At what pressure does the volume per atom of Ti4Ni4Si3Ge (Pm) reach 12.69 Å³, within 0.05 Å³? We answer this with PBEsol calculations in VASP 6.6.1. We can carry out calculations at 0, 4, 8, 12 and 16 GPa, and at no other settings.

Starting at 0 GPa, we obtain 12.98 Å³. Pressure lowers the volume per atom, as is well established. With the value too high, the search moves to 8 GPa and obtains 12.47 Å³. Linearly, the target should lie near 4.5 GPa. The closest setting available is 4 GPa, and it gives 12.72 Å³. That meets the tolerance, and the search finishes after three runs.